The question was which of these 14 crystals of space group R3m has a Debye temperature of 251.41 K, give or take 10.00 K. I ran the candidates one by one with PET-MAD-S 1.6 in UPET.

Earlier calculations give the mean nearest-neighbour distance for each candidate:

| candidate | mean nearest-neighbour distance (Å) |
|---|---|
| In5SbAsP3 | 2.594 |
| AlInAs2 | 2.500 |
| Al3In4P7 | 2.439 |
| Bi7As | 2.926 |
| GeSnTeSe | 2.828 |
| NbRe3Te4S4 | 2.495 |
| BeCd4Te5 | 2.715 |
| CuAg3Ge4P4S4 | 2.263 |
| Cu3AgGe4P4S4 | 2.235 |
| TiNbSiC | 2.280 |
| Ge9Sn | 2.478 |
| Hf4TiC2N3 | 2.239 |
| ZrMoSiC | 2.301 |
| Mg4CdSe2S3 | 2.491 |

For crystals of space group R3m, earlier results show a clear trend. A larger mean nearest-neighbour distance usually means a lower Debye temperature. So I picked candidates with that in mind.

Ge9Sn came first, with a result of 282.98 K.

That is too high, so I picked a crystal with a larger mean nearest-neighbour distance: AlInAs2, at 2.500 Å. It gave 287.82 K.

With AlInAs2 the result moved the wrong way. So mean nearest-neighbour distance isn't the only factor. I continued from there. Since the result is above the target, the next candidate has a larger mean nearest-neighbour distance. The choice is In5SbAsP3 (2.594 Å), which gives 246.87 K.

That matches 251.41 K within the tolerance. This is the one. It took three runs.